**Adjusting the biaxial strain in the (001) plane to reach a target in-plane stress in Ta3VO10 (Pm)**

Using PBEsol in Quantum ESPRESSO, I searched for the biaxial strain in the (001) plane at which the in-plane stress of Ta3VO10 (Pm) equals -11.6 GPa, within a tolerance of 0.9 GPa. Please keep in mind that the runs are restricted to -3, -1.5, +1.5 and +3 %.

The first run, at +1.5 %, gave 3.9 GPa. With the result too high, I relied on the fact that more stretching needs more tensile stress. That points towards -3 %, which gave -11.7 GPa. As this is within the tolerance, no further runs were needed. The search took two runs in total. If one interpolates between the runs, a value of exactly -11.6 GPa corresponds to about -2.97 %.